Adjusting biaxial strain in the (110) plane to reach a target mean nearest-neighbour distance in GaSb (zinc blende)

Goal: find the biaxial strain in the (110) plane at which the mean nearest-neighbour distance of GaSb (zinc blende) equals 2.6931 Å to within 0.0010 Å. Method: PBE calculations in the unnamed code. For this question, the set of allowed settings is fixed: -0.75, 0, +0.75 and +1.5 %.

At 0 %, the first run gives 2.6908 Å. The next run uses +1.5 % and gives 2.7018 Å. This choice follows from two facts: the value so far is too low, and stretching a crystal usually moves its atoms apart. Since the target falls between the values at 0 % and +1.5 %, we try +0.75 %, between these two settings. The result is 2.6963 Å. Settings 0 % and +0.75 % bracket the target of 2.6931 Å, yet both results lie outside the tolerance, and no setting exists between them. The best available result is therefore 2.6908 Å, obtained with 0 %. Drawing a straight line between the two results gives about +0.31 % as the point where the target would be reached.

The table below lists all runs described above, in the order in which they were made.

| strain (%) | mean nearest-neighbour distance (Å) |
|---|---|
| 0 | 2.6908 |
| 1.5 | 2.7018 |
| 0.75 | 2.6963 |